# Finding the biaxial strain in the (0001) plane that gives WMoTe2Se2 (P-6m2) the wanted density

Calculations with r2SCAN+D3(BJ) in GPAW were used to determine the biaxial strain in the (0001) plane for which WMoTe2Se2 (P-6m2) reaches a density of 8.395 g/cm³, within 0.020 g/cm³. Calculations are available only at -0.75, 0, +0.75 and +1.5 %, so the answer is limited to these settings.

At 0 %, the starting point, the result is 8.442 g/cm³. Given that stretching a crystal usually lowers its density, a value that is too high points toward +0.75 %, and the run there gave 8.345 g/cm³. No setting meets the tolerance. The target of 8.395 g/cm³ lies between the results at the neighbouring settings 0 % and +0.75 %, but neither is close enough. The nearest is 0 %, with 8.442 g/cm³, and a straight line between the two results reaches the target at about +0.36 %.